For 8 crystals of space group P6_3mc, the task is to find one whose minimum direct gap equals 1.3 eV within 0.1 eV, by calculating the minimum direct gap of single candidates in VASP with optB88-vdW. These calculations start from structures relaxed with a different method, PBE+D3(BJ). The candidates and their previously known mean atomic masses are as follows.

<table>
<tr><th>candidate</th><th>mean atomic mass (u)</th></tr>
<tr><td>GaInSe2</td><td>85.6</td></tr>
<tr><td>GaInS2</td><td>62.2</td></tr>
<tr><td>GaS</td><td>50.9</td></tr>
<tr><td>Ga2TeSe</td><td>86.5</td></tr>
<tr><td>MoSeS</td><td>69.0</td></tr>
<tr><td>In2SeS</td><td>85.2</td></tr>
<tr><td>SnS2</td><td>60.9</td></tr>
<tr><td>MoTeSe</td><td>100.8</td></tr>
</table>

Earlier results for crystals of space group P6_3mc show that those with a higher mean atomic mass mostly have a smaller minimum direct gap. This is used to guide the choice of candidates. A first calculation for GaInSe2 gave a minimum direct gap of 0.3 eV. To bring the value up, the next pick had a lower mean atomic mass. It was GaS, whose mean atomic mass was 50.9 u, and the result was 1.6 eV. A linear estimate from the last two points places the target near a mean atomic mass of 58.9 u. The closest remaining candidate is SnS2, at 60.9 u, which yielded 1.4 eV. The target of 1.3 eV is thereby met within the tolerance, and this crystal is identified as the one sought.